Out of 12 crystals that contain silver, the goal is one with a product of resistivity and mean free path of 17.20 ×10⁻¹⁶ Ω m², within 0.30 ×10⁻¹⁶ Ω m². Candidates are calculated one after another with PBEsol in the unnamed code.

For each candidate, the volume per atom is known from earlier work. The table lists them.

| candidate | structure | volume per atom (Å³) |
|---|---|---|
| LiAg | WC type | 15.8 |
| InAg3 | P-3m1 | 18.2 |
| YAgSn | P6_3mc | 22.9 |
| TiGa2Ag | P3m1 | 16.6 |
| AgAu2Sn | P4/mmm | 18.7 |
| Ti2AlAg | I4/mmm | 16.0 |
| InAgAuPd | P3m1 | 20.0 |
| Ag2Sn | R-3m | 19.5 |
| AlCuAg2 | I-4m2 | 14.8 |
| Y3Zn2Ag | P4/mmm | 22.1 |
| TiAlAg2 | P4mm | 16.1 |
| LiAg | CsCl type | 15.0 |

Looking at earlier results for crystals that contain silver, the ones with a larger volume per atom mostly show a larger product of resistivity and mean free path, so the volume per atom serves as a guide in the choice.

1. I started with Ti2AlAg, which gives 7.70 ×10⁻¹⁶ Ω m².
2. We are below the target, so I chose InAg3, which has a larger volume per atom (18.2 Å³). The calculation gives 9.58 ×10⁻¹⁶ Ω m².
3. To bring the value up, the next candidate needs a larger volume per atom. That is Ag2Sn, with 19.5 Å³, which gives 9.80 ×10⁻¹⁶ Ω m².
4. The result is below the target, so I moved to a crystal with a larger volume per atom, namely InAgAuPd (20.0 Å³). That gives 12.83 ×10⁻¹⁶ Ω m².
5. Too low. A larger volume per atom should help, so Y3Zn2Ag is next, with a volume per atom of 22.1 Å³, and it gives 17.25 ×10⁻¹⁶ Ω m².

So this crystal is the one, found after five runs.